The task is to find the strain along [001] under uniaxial stress at which Bi2SeO2 (I4/mmm) has a density of 9.454 g/cm³. A deviation of 0.010 g/cm³ is allowed. Each run uses PBE+D3(BJ) in CP2K. The runs are limited to -4.5, -3, -1.5 and 0 %.

We begin with 0 %. This gives 9.291 g/cm³. So far the result is too low. Since stretching a crystal usually lowers its density, we move to −3 %. The result is 9.457 g/cm³. This value is close enough to the target. No further runs are needed.